This search went through 8 crystals that contain tin to find one with a transverse speed of sound of 1.1 km/s, within 0.1 km/s, with the transverse speed of sound obtained for each candidate in turn from MACE-MPA-0 calculations in MACE. Before the search began, we collected the volume per atom of each candidate from earlier calculations, as shown in the table.

| candidate | volume per atom (Å³) |
|---|---|
| Mn2Cu4PtSnS8 (Amm2) | 19.552 |
| SnPb3S4 (Cmmm) | 26.721 |
| Ba2Zr3SnO9 (P4/mmm) | 15.187 |
| NaLaSn2O6 (Pmm2) | 13.620 |
| Ge3Sn5Pb4 (P3m1) | 34.713 |
| SnPb6Se7 (I4/mmm) | 29.858 |
| Li2ZnSnS4 (I-4) | 21.826 |
| SnS2 (Fd-3m) | 23.846 |

The choice of the next candidate followed earlier results for crystals that contain tin, in which a larger volume per atom was mostly accompanied by a lower transverse speed of sound.

The first candidate was Mn2Cu4PtSnS8, whose transverse speed of sound came out at 1.9 km/s. Since the value was too high, the next candidate had a larger volume per atom. This was SnPb3S4, with a volume per atom of 26.721 Å³, and it gave 1.9 km/s. That was too high, so a crystal with a larger volume per atom came next: Ge3Sn5Pb4, whose volume per atom was 34.713 Å³. It gave 1.1 km/s. That result matched 1.1 km/s within the tolerance, so the search stopped after three runs.